## Screening crystals that contain selenium for a given density

This brief looks among 16 crystals that contain selenium for one with a density of 7.6 g/cm³, with a tolerance of 0.1 g/cm³. Runs use AM05 in SIESTA, one candidate at a time. Below, I list the known mean atomic mass of every candidate.

```json
[
  {"candidate": "Zn2SeS (R3m)", "mean atomic mass (u)": 60.4},
  {"candidate": "CdPb2Se2S (Immm)", "mean atomic mass (u)": 119.5},
  {"candidate": "Zn5TeSe2S2 (I-4m2)", "mean atomic mass (u)": 67.7},
  {"candidate": "MgPbSeS (R3m)", "mean atomic mass (u)": 85.6},
  {"candidate": "Li6SeC (P-6m2)", "mean atomic mass (u)": 16.6},
  {"candidate": "Cd3Hg3TeSe2S3 (P31m)", "mean atomic mass (u)": 110.1},
  {"candidate": "MgPb2Se2S (Immm)", "mean atomic mass (u)": 104.8},
  {"candidate": "ZnCd3Te2Se2 (P3m1)", "mean atomic mass (u)": 102.0},
  {"candidate": "Cd3PbSe4 (Amm2)", "mean atomic mass (u)": 107.5},
  {"candidate": "MgZnSe2 (P6_3mc)", "mean atomic mass (u)": 61.9},
  {"candidate": "InSbSe2 (P3m1)", "mean atomic mass (u)": 98.6},
  {"candidate": "TaInSeS (Pmm2)", "mean atomic mass (u)": 101.7},
  {"candidate": "Cu8SeSO2 (F-43m)", "mean atomic mass (u)": 54.3},
  {"candidate": "In2CuAgSe4 (I-4)", "mean atomic mass (u)": 89.6},
  {"candidate": "Cd3SeS2 (Imm2)", "mean atomic mass (u)": 80.1},
  {"candidate": "TiTlPSe5 (C2/m)", "mean atomic mass (u)": 84.8}
]
```

Earlier results for crystals that contain selenium show that those with a higher mean atomic mass mostly have a higher density. I use this to guide the choice. The search begins with Cd3Hg3TeSe2S3, with a density of 6.6 g/cm³. The result is below the target. Next is CdPb2Se2S, whose mean atomic mass is higher at 119.5 u. It gives 7.6 g/cm³. This crystal meets the target, which ends the search after two runs.